# Step by step: reaching a chosen minimum direct gap in HfSe2 (CdI2 type) by changing the shear strain between [1-100] and [0001]

Here we search for the shear strain between [1-100] and [0001] that gives HfSe2 (CdI2 type) a minimum direct gap of 1.371 eV, with a tolerance of 0.004 eV, by running optB86b-vdW calculations in VASP. Runs are available at 0, +1.5, +3 and +4.5 % and at no other settings.

A first calculation at 0 % yields 1.401 eV. The value from the first run, made at the end of the range, is too high. The remaining settings all lie on one side, so +1.5 % comes next. It yields 1.371 eV. This lies within the tolerance, so we are done.